Runs with PBEsol in Quantum ESPRESSO are used to find the biaxial strain in the (0001) plane at which ScAl2Ga3N6 (P31m) reaches a band gap of 2.502 eV. A deviation of up to 0.020 eV is accepted. Calculations are available only at -0.5, 0, +0.5 and +1 %.

The first run is at 0 %. It gives 2.726 eV. The result is too high. A single run cannot show the direction. The next run is at -0.5 %, and it gives 2.827 eV.

A linear estimate gives about +1.11 %. The run is made at +1 %, as close as the settings allow. The result is 2.511 eV. The tolerance is met. The search took three runs in total.